Matching a wanted density within crystals that contain carbon

PBEsol calculations in GPAW, one candidate at a time, seek a density of 6.2 g/cm³ (within 0.3 g/cm³) among 14 crystals that contain carbon. Known mean atomic mass of the candidates:

```
candidate	mean atomic mass (u)
ZnGeCS (Pmm2)	45.52
GeC7 (Cm)	19.59
Ta2VC3 (P-6)	74.81
CsLuC2O6 (C2/c)	42.79
NbMnC2 (Amm2)	42.97
Ru3SnC (Pm-3m)	86.79
Si5C (I-4m2)	25.41
Zr4CN3 (Cmmm)	52.37
Zr2Nb2CN (P4mm)	65.71
Zr2CN (P-3m1)	52.12
MgCdC12 (P6/mmm)	20.06
ZrHf2In3C6 (P2/m)	72.06
Ti2Ru2CN (I-4m2)	53.98
HfNbC2 (P4/nmm)	73.85
```

Earlier results for crystals that contain carbon show that a higher mean atomic mass mostly goes with a higher density. This guides the choice among the candidates. For Si5C, the first candidate, the density is 2.6 g/cm³. This is too low, so a crystal with a higher mean atomic mass comes next: Zr2CN, with 52.12 u. It gives 7.1 g/cm³. A straight line through the last two results puts the target at a mean atomic mass of about 46.78 u. Of those left, ZnGeCS comes nearest (45.52 u) and gives 4.9 g/cm³. Mean atomic mass of the wanted crystal, as inferred from the results and the search rule: between 45.52 u and 52.12 u. No untried candidate lies in this range, so the search stops here. The closest value, 7.1 g/cm³, belongs to Zr2CN.